There are 12 crystals of space group P4/mmm to choose from, and the aim is an elastic constant C33 of 681.58 GPa, within 10.00 GPa. Each candidate's elastic constant C33 is computed separately at the r2SCAN level in the unnamed code.

The volume per atom of every candidate is already known from previous calculations. The values are as follows.

| candidate | volume per atom (Å³) |
|---|---|
| Ti2NbAl5 | 15.938 |
| BaSrSbCl | 37.179 |
| ZnPt | 14.152 |
| Ba3Hf2SnO9 | 14.421 |
| Ta3AlRu2 | 16.233 |
| HfZn2Ge | 16.067 |
| TiGa | 15.443 |
| Na4Mg2CS2 | 20.336 |
| TiAl2Rh | 14.719 |
| AgPt | 16.193 |
| TaCrC2 | 10.356 |
| Rb2TaNbO6 | 13.153 |

Which candidate to try is decided with reference to crystals of space group P4/mmm, for which earlier work shows that a larger volume per atom is mostly accompanied by a lower elastic constant C33.

1. First in line is Na4Mg2CS2, with a calculated elastic constant C33 of 41.54 GPa.
2. The next candidate, TaCrC2, has a smaller volume per atom, namely 10.356 Å³, since the last result was too low. Its value is 676.76 GPa.

This crystal therefore meets the requirement, and the search is complete.